The task is to find the strain along [1-100] under uniaxial stress that brings the minimum direct gap of NaLiTa2O6 (R3) to 3.346 eV, within 0.005 eV. Each run is a calculation with PBEsol in VASP 6.6.1. The choice of setting is limited. A run can be made at -3, -1.5, 0, +1.5 and +3 % only.

We begin at +3 %. The result is 3.190 eV. The value from the first run is too low. That run used the outermost setting, so nothing lies further in that direction. We therefore turn to 0 %, and obtain 3.325 eV. Progress was made, but not enough. Moving further, to −1.5 %, we obtain 3.349 eV. The target of 3.346 eV is thus met. The search required three runs.